For 13 crystals that contain aluminium, the band gap is calculated successively with DD-r2SCANH in VASP until one is found with a value of 3.13 eV, within 0.30 eV. Structural relaxation preceded these calculations and was performed with r2SCAN. The candidates and their known values of the mean atomic mass are presented in the following table.

```
candidate              mean atomic mass (u)
Al2GaN3 (P4/nmm)                      27.62
TiAlAu (half-Heusler)                 90.61
Al2Se3 (I4_1md)                       58.18
AlP (zinc blende)                     28.98
Al2O3 (Cmc2_1)                        20.39
TaAlPt (half-Heusler)                134.34
Al2InP3 (I-4m2)                       43.62
CsAlC2O6 (R-3)                        27.99
AlAs (zinc blende)                    50.95
Al2O3 (R-3c)                          20.39
KAlC2O6 (R-3)                         18.61
ScAlN2 (C2/m)                         24.99
AlGa3O6 (R3)                          33.21
```

The choice of candidates rests on earlier findings for crystals that contain aluminium, according to which their mean atomic masses and band gaps mostly vary in opposite directions. The initial candidate, Al2O3 (Cmc2_1), gives a value of 8.63 eV. The value lies above the target. The next candidate is therefore TiAlAu, with a higher mean atomic mass of 90.61 u, and its calculation yields 1.00 eV. A linear estimate from the last two results puts the target near a mean atomic mass of 71.01 u. Of the candidates still available, Al2Se3, at 58.18 u, is closest, and its calculation yields 4.29 eV. The search ended without a match. The results obtained and the rule that guided the search indicate that the sought crystal would have a mean atomic mass between 58.18 u and 90.61 u, yet none of the remaining candidates falls within that range. The closest result was that of Al2Se3, at 4.29 eV.